For Ge4Se3S (P2_1), the aim is to find the strain along [010] under uniaxial stress at which the minimum direct gap comes to 1.486 eV within 0.004 eV. Calculations with HSE06@PBE, carried out in GPAW, settle the matter. The geometries on which these values rest were obtained earlier by relaxation with rev-vdW-DF2. At our disposal are runs at the settings -2.4, -1.2, 0, +1.2 and +2.4 % and at no others, and it is within this set that the answer has to be found.

We begin at 0 %, where the calculation gives 1.499 eV. This is too high, and since a single run does not show which way to go, a second run is made at +1.2 %. It gives 1.514 eV. A straight line through the last two runs reaches the target at about -1.0 %. The nearest available setting is -1.2 %, which gives 1.488 eV. With this value inside the tolerance, the search comes to an end.